Here, 10 crystals that contain nitrogen are candidates, and the task is to find one whose band gap is 0.68 eV, within 0.10 eV. Band gap is calculated for each in turn with SCAN in VASP 6.6.1. Before these calculations, all structures were relaxed with LDA.

The table lists the mean atomic mass of each candidate, which is already known.

| candidate | structure | mean atomic mass (u) |
|---|---|---|
| ScGaIn4N6 | P3m1 | 54.8 |
| Ge3N4 | P6_3/m | 39.1 |
| SrZrN2 | R-3m | 51.7 |
| WMoN2 | Pmm2 | 77.0 |
| RuWN2 | Pmm2 | 78.2 |
| AlGa2In2N5 | R3m | 46.6 |
| TiTaN2 | P-6m2 | 64.2 |
| TiRu2WN2 | P4mm | 77.0 |
| HfTiN2 | P-6m2 | 63.6 |
| SiGeN2O | Cm | 28.9 |

The choice is guided by earlier results for crystals that contain nitrogen: those with a higher mean atomic mass mostly have a smaller band gap.

The first candidate is Ge3N4, with a band gap of 2.81 eV. Too high. Next comes TiTaN2, whose mean atomic mass is higher at 64.2 u, and it gives 0.00 eV. From a linear estimate through the last two results, the target lies near a mean atomic mass of 58.1 u. The closest remaining candidate is ScGaIn4N6, at 54.8 u, giving 0.69 eV. Here the result falls within the tolerance, identifying this crystal as the one looked for.